**Determination of the biaxial strain in the (110) plane that yields a prescribed mean nearest-neighbour distance in AlInB2Sb4 (P-4m2)**

A sequence of runs with PBE in the unnamed plane-wave code is carried out to identify the biaxial strain in the (110) plane at which the mean nearest-neighbour distance of AlInB2Sb4 (P-4m2) equals 2.463 Å within 0.002 Å. The settings considered here are restricted to -2, -1, 0, +1 and +2 %.

At +1 %, a value of 2.476 Å is obtained. It is known that stretching a crystal usually moves its atoms apart. With the current value too high, the calculation was therefore repeated at 0 %, which yielded 2.468 Å. From a straight line through the two most recent results, the target is expected at about -0.6 %. The run is made at -1 %, the nearest available setting, and gives 2.460 Å. The results for -1 % and 0 % lie on either side of 2.463 Å, and no other settings are available between them. Since both miss the tolerance, the search is concluded without success. The closer result, 2.460 Å, belongs to -1 %, and a linear estimate places the target near -0.6 %.